**Screening crystals of four elements for a target maximum zone-centre phonon frequency without LO shift**

We are looking for a crystal among 14 crystals of four elements whose maximum zone-centre phonon frequency without LO shift is 268 cm⁻¹, to within 30 cm⁻¹. Each candidate is calculated with PBEsol in VASP, one after the other. To guide the choice, the table gives the mean atomic mass of every candidate, which we already have.

\begin{tabular}{lrr}
\hline
candidate & structure & mean atomic mass (u) \\
\hline
LiMgAgSn & F-43m & 64.46 \\
Cs2BrClO6 & Cm & 47.72 \\
GeSnTeSe & R3m & 99.48 \\
MgZn2CdSe4 & Pm & 72.92 \\
MgZnGeO3 & P3m1 & 35.05 \\
YCuSO & P-6m2 & 50.13 \\
Al2GaPN2 & Cm & 30.45 \\
YIn2BiO6 & P-3m1 & 62.35 \\
KNaAgI3 & Pmm2 & 91.78 \\
ZnHg2Te2Se & Imm2 & 133.46 \\
NaZr2BiO6 & P4/mmm & 51.04 \\
K3LiCr2O8 & P-3m1 & 25.44 \\
Rb2AgSbCl6 & Fm-3m & 61.33 \\
Al3In2As4P & Imm2 & 64.12 \\
\hline
\end{tabular}

Among crystals of four elements, a higher mean atomic mass has mostly gone together with a lower maximum zone-centre phonon frequency without LO shift in earlier results. That trend helps decide which candidate to try next.

The first candidate is GeSnTeSe, and its maximum zone-centre phonon frequency without LO shift comes out as 164 cm⁻¹.

This falls short of the target. A candidate with a lower mean atomic mass is needed, and KNaAgI3, with a mean atomic mass of 91.78 u, gives 192 cm⁻¹.

A linear estimate from the two most recent results gives a mean atomic mass of about 70.88 u. The nearest remaining crystal is MgZn2CdSe4, with 72.92 u, and it gives 296 cm⁻¹.

This crystal is the one we were looking for, so the search stops here.